Using PW91 in Quantum ESPRESSO 7.5, I searched for the biaxial strain in the (110) plane that gives ReO3 (ReO3 type) a Fermi velocity of 8.46 ×10⁵ m/s, within 0.01 ×10⁵ m/s. The calculations start from structures previously relaxed with PBEsol. I can give results for 0, +0.5, +1 and +1.5 % only, since these are the settings at which runs are possible.

I start at 0 %, which gives 8.57 ×10⁵ m/s.

At the extreme setting used first, the computed value is too high. The remaining settings lie on a single side, and +0.5 % is taken next. It gives 8.52 ×10⁵ m/s.

Drawing a straight line through the last two results, I expect the target at about +1.10 %. At +1 %, the nearest setting, I get 8.46 ×10⁵ m/s.

With this, the search is done. The result is within the tolerance, and it took three runs.